## Locating the pressure at which MgZnO2 (P-4m2) attains a given volume per atom

We sought the pressure at which the volume per atom of MgZnO2 (P-4m2) reaches 11.402 Å³ to within 0.050 Å³, using SevenNet-0+D3(BJ) calculations in SevenNet. Runs are available at 0, 4, 8 and 12 GPa and at no other settings.

The first calculation, at 0 GPa, gave 12.087 Å³. The value obtained so far was too high. Since pressure lowers the volume per atom, the next run used 4 GPa, which gave 11.735 Å³. From a linear estimate through the last two runs, the target should be reached at roughly 7.8 GPa. At 8 GPa, the closest accessible setting, the value was 11.426 Å³. With this value inside the tolerance, the search was concluded.